Here the biaxial strain in the (11-20) plane is varied until the in-plane stress of ZnO (wurtzite) lies within 0.5 GPa of 5.7 GPa. Every run uses PBE and the program VASP 6.6.1. The calculations can be carried out only at the following settings: -3, -1.5, +1.5 and +3 %.

At -1.5 % the calculation gives -2.6 GPa.

As the current value is too low and more stretching needs more tensile stress, the search moves to +3 %. This gives 5.7 GPa. This meets the target of 5.7 GPa within the tolerance, and the search ends after two runs.